Take 13 crystals that contain mercury. We look for a Young's modulus of 39.2 GPa, with a tolerance of 1.0 GPa. We calculate one crystal after another with LDA in CP2K. Earlier calculations already give the volume per atom for each candidate. The table shows them.

```
candidate   structure  volume per atom (Å³)
ZnHgS2         P6_3mc                  21.5
HgZnTe2          P3m1                  30.5
ZnHgSe2        P6_3mc                  24.8
Cs2HgSnTe4      I-42m                  36.7
Cd4HgTe5          R3m                  33.6
HgCdTe2          P3m1                  33.8
Hg4Te3S         P-43m                  31.5
Cu2HgSiTe4       Aem2                  27.1
KHgSb        P6_3/mmc                  32.1
Ag2HgSnSe4      I-42m                  26.6
CsHgSb       P6_3/mmc                  37.9
CdHgTeS          Pmm2                  28.9
Cd3HgTe4        P-43m                  33.6
```

We can lean on earlier results for crystals that contain mercury. In those, the Young's modulus is mostly lower where the volume per atom is larger. So we pick candidates with that in mind. Take KHgSb first. It gives 41.4 GPa. Above target. We go to Cd3HgTe4, with its larger volume per atom of 33.6 Å³, and get 40.8 GPa. Draw a straight line through the last two results. It puts the target at a volume per atom of about 37.6 Å³. Of the crystals left, CsHgSb comes nearest, at 37.9 Å³. It gives 36.4 GPa. A linear estimate from the last two points says the volume per atom should be about 35.2 Å³. The closest remaining candidate is HgCdTe2, with 33.8 Å³. Its result is 38.7 GPa. This is close enough to 39.2 GPa. So this crystal is the one we wanted.